For PbSe (single layer), we search for the biaxial strain in its plane at which the ionisation energy equals 4.54 eV within 0.03 eV. All runs use PBE in Quantum ESPRESSO. We take the crystal structures from an earlier relaxation with PBEsol. Runs are possible at 0, +1.2, +2.4 and +4.8 %, and at no other setting.

We start at +4.8 % and obtain 4.84 eV. The run at the extreme setting returns a value above the target. This leaves settings on one side only, and the next candidate there is +1.2 %. It yields 4.48 eV. The runs at +1.2 % and +4.8 % bracket the target. We try +2.4 % in between and obtain 4.61 eV. Neither +1.2 % nor +2.4 % gives a result within the tolerance, although the target 4.54 eV lies between them and no setting exists in between. The best available choice is +1.2 %, with 4.48 eV. A linear estimate puts the target near +1.8 %.